A wanted band gap among crystals that contain potassium

We calculate the band gap of 14 crystals that contain potassium one after another, with PBE in Quantum ESPRESSO, until one lands within 0.100 eV of 4.001 eV. The crystal structures come from an earlier relaxation with PBEsol. The mean atomic mass of every candidate is already known:

| candidate | mean atomic mass (u) |
|---|---|
| K4AgAuSbAs (Cm) | 82.24 |
| KInS2 (R-3m) | 54.51 |
| K4IBr2Cl (I4/mmm) | 59.82 |
| KLuSn2O6 (P4/mmm) | 54.75 |
| RbKAlAgF6 (F-43m) | 37.34 |
| K2ZnCdO3 (P2_1) | 43.43 |
| KMgF3 (cubic perovskite) | 24.08 |
| K2Y2SO3 (Pm) | 42.01 |
| KAsO2 (Pbcm) | 36.50 |
| K4AgAuSb2 (C2/m) | 88.09 |
| KAlMo2O8 (P-3m1) | 32.16 |
| K2NbBiO6 (R3) | 47.61 |
| KRu2BiO6 (P4/mmm) | 54.62 |
| KMgAs (P6_3mc) | 46.11 |

In crystals that contain potassium, a higher mean atomic mass usually comes with a smaller band gap, according to earlier results. The search relies on this. The first candidate is KInS2, with a band gap of 2.063 eV. Since the value is too low, we choose KAsO2, whose mean atomic mass is lower at 36.50 u. Its result is 3.727 eV. The linear estimate from the last two results is a mean atomic mass of about 33.53 u. The nearest remaining candidate is KAlMo2O8, at 32.16 u, which gives 3.973 eV. That is within the tolerance, so this crystal is the one sought. The search stops here.